Using GPAW with PBE, runs for Cd2AsCl (P3m1) at different values of biaxial strain in the (0001) plane are made until the mean nearest-neighbour distance comes within 0.002 Å of 2.654 Å. Runs can be done at -2.4, -1.2, 0, +1.2 and +2.4 % only.

A first run is made at 0 % and gives 2.643 Å.

With the value too low and the fact that stretching a crystal usually moves its atoms apart, +1.2 % is the next setting to run. It yields 2.654 Å. This meets the tolerance. Search finished.